### Lattice parameter a of HfSnSe4 (single layer) as a function of share of Hf replaced by Zr

This search uses PBE in SIESTA to find out at which share of Hf replaced by Zr the lattice parameter a of HfSnSe4 (single layer) comes to 3.819 Å, within 0.001 Å. Runs can be done only at 0, 33.3, 66.7 and 100 %, and at no other settings.

We start at 33.3 %, which gives 3.810 Å. This is too low, and the right direction is not yet known. At 66.7 %, the second run gives 3.814 Å. Since the last step helped but fell short, we continue to 100 %. The result is 3.819 Å. This result is within tolerance, and the search is done.